### Volume per atom of TiO2 (P4_2/mnm) as a function of biaxial strain in the (110) plane

This section finds the biaxial strain in the (110) plane giving TiO2 (P4_2/mnm) a volume per atom of 10.384 Å³, within 0.050 Å³, using Buckingham calculations in LAMMPS 22 Jul 2025. The data set contains runs at -3, -1.5, 0, +1.5 and +3 % and at no other settings.

At -1.5 %, the first calculation yields 9.881 Å³. Value so far: too low. Physically, stretching a crystal usually gives it more volume. The search therefore moves to +1.5 %, with the result 10.369 Å³. That lies within the tolerance, so no further runs are made.